The aim is to find the share of N replaced by C that brings the lattice parameter a of TiWN2 (P-6m2) to 2.8550 Å, with a tolerance of 0.0010 Å. Runs were done with PBEsol in VASP 6.6.1. Runs can only be performed at the following settings: 0, 5.56, 12.5 and 25 %.

At 5.56 %, a value of 2.8493 Å is obtained. Because the value lies below the target and the direction is unknown after one run, a run at 25 % followed. It gives 2.8658 Å.

A straight line through the last two runs reaches the target at about 12.3 %. The nearest available setting is 12.5 %, which gives 2.8546 Å. That lies within the tolerance, and no further runs were needed.